Using PET-MAD-S 1.6 in UPET, we looked for the share of Ga replaced by Al at which the density of Ga3In2As5 (C2) comes to 5.28 g/cm³, allowing a deviation of 0.06 g/cm³. The available runs are restricted to 0, 33.3, 66.7 and 100 %, and intermediate settings were not computed.

We started at 100 %, which gives 4.56 g/cm³. With the first run at an extreme setting giving too low a value, there was only one way to go, and 33.3 % was run next, giving 5.13 g/cm³. That step went the right way but not far enough, so we moved further to 0 %, which gives 5.41 g/cm³. The search ends without a match. The settings 0 % and 33.3 % are neighbours, and the target of 5.28 g/cm³ falls between their results, yet both miss the tolerance. The closest result, 5.41 g/cm³, comes from 0 %. Interpolating linearly between the two suggests about 15 %.